Which share of Zr replaced by Ti gives Zr (fcc) a maximum zone-centre vibration frequency of 219 cm⁻¹? A deviation of up to 2 cm⁻¹ is accepted. The maximum zone-centre vibration frequency is calculated with PBEsol in VASP. The available settings are 0, 25, 50, 75 and 100 %. No others can be computed.

A first calculation at 100 % gives 235 cm⁻¹.

The value from the first run is too high. That run used an extreme setting, so every remaining setting lies on one side. We try 50 % next and get 220 cm⁻¹. This meets the target, 219 cm⁻¹, within the tolerance. The search took two runs.